### Crystals of four elements selected by their shear modulus

We ask which of 12 crystals of four elements has a shear modulus of 25.32 GPa, within 2.00 GPa. The shear modulus is calculated with SevenNet-l3i5 in SevenNet 0.13.0, one candidate at a time. For each candidate, the table below lists the mean nearest-neighbour distance obtained in earlier calculations.

```
candidate,mean nearest-neighbour distance (Å)
Zn2Ge2AsP3 (C2),2.38
Nb4BPS2 (P-3m1),2.42
CoNiPt2Si8 (R3m),2.35
ZrSn2PbO6 (P4/mmm),2.28
RbK3Ta4O12 (C2),2.08
MgZrZnRu (F-43m),2.81
Mg3ZnSeS3 (Pm-3m),2.64
CdCu2SnTe4 (Ama2),2.67
NaHf2BiO6 (Fm-3m),2.23
In7SbAs2P4 (Cm),2.62
Ge5Te3SeS (Cm),2.67
SrZrNi4Si4 (P4mm),2.42
```

Earlier results give a useful pointer here: among crystals of four elements, those with a larger mean nearest-neighbour distance tend, in most cases, to have a lower shear modulus. The first candidate is Nb4BPS2, and its shear modulus comes out as 62.75 GPa. This is too high, so a crystal with a larger mean nearest-neighbour distance is chosen next: MgZrZnRu, with a mean nearest-neighbour distance of 2.81 Å. It gives 18.40 GPa. As the value is too low, the next candidate should have a smaller mean nearest-neighbour distance. For CdCu2SnTe4, with 2.67 Å, the calculation gives 14.08 GPa. Contrary to the expected tendency, CdCu2SnTe4 lies further from the target. The mean nearest-neighbour distance alone does not decide the outcome, and we continue. Since the value is too low, we move to a crystal with a smaller mean nearest-neighbour distance, namely In7SbAs2P4 at 2.62 Å. Its result is 26.19 GPa. This crystal is therefore the one being looked for, and the search stops.